### Adjusting the strain along [110] under uniaxial stress to reach a target volume per atom in Fe2Co3Cu3 (P-4m2)

Here it is shown how the strain along [110] under uniaxial stress can be found at which the volume per atom of Fe2Co3Cu3 (P-4m2) equals 11.04 Å³ to within 0.01 Å³. Each run is a calculation with PBEsol in VASP. It should be kept in mind that runs are possible at -2, -1, 0, +1 and +2 % and at no other settings.

The first run is made at -1 %, and a value of 10.91 Å³ is obtained. A value that is too low has been obtained. As stretching a crystal usually gives it more volume, the next run is made at +1 %. This run yields 11.00 Å³.

From the last two runs, a straight line gives about +1.9 % for the target. The closest available setting, +2 %, is chosen, and 11.04 Å³ is found. This is within the tolerance, so the search is complete.